We ask which of 8 crystals of four elements has a formation energy of -1.911 eV/atom, within 0.060 eV/atom, and calculate the formation energy one candidate at a time with r2SCAN in the unnamed code.

Earlier calculations give the mean nearest-neighbour distance of each candidate, as the table lists.

| candidate | mean nearest-neighbour distance (Å) |
|---|---|
| BaHfSn2O7 (Imma) | 2.1008 |
| Be4CdSe2S3 (R3m) | 2.1637 |
| BaHfCr2O7 (Imma) | 1.9806 |
| Ti2Pt2SiGe (R3m) | 2.5357 |
| Ta2WCN2 (P3m1) | 2.1979 |
| Ac4MgHgGe2 (R-3m) | 3.4048 |
| SrCaMg2O8 (P-1) | 1.7274 |
| MgZnIn4O8 (F-43m) | 2.0707 |

Among crystals of four elements, a larger mean nearest-neighbour distance mostly goes with a higher formation energy, according to earlier results. The search uses this to pick the next candidate.

For Ti2Pt2SiGe, the first candidate, we obtain a formation energy of -1.022 eV/atom. The result exceeds the target. We therefore pick BaHfCr2O7, whose mean nearest-neighbour distance is smaller at 1.9806 Å, and obtain -2.646 eV/atom. From a linear estimate, the target lies at a mean nearest-neighbour distance of about 2.2318 Å. Among the candidates left, Ta2WCN2 is closest with 2.1979 Å, giving -0.902 eV/atom. A linear estimate from the last two results suggests a mean nearest-neighbour distance of about 2.0722 Å. Among those left, MgZnIn4O8 is closest with 2.0707 Å. Its result is -1.944 eV/atom. That matches the target of -1.911 eV/atom, and the search stops after four runs.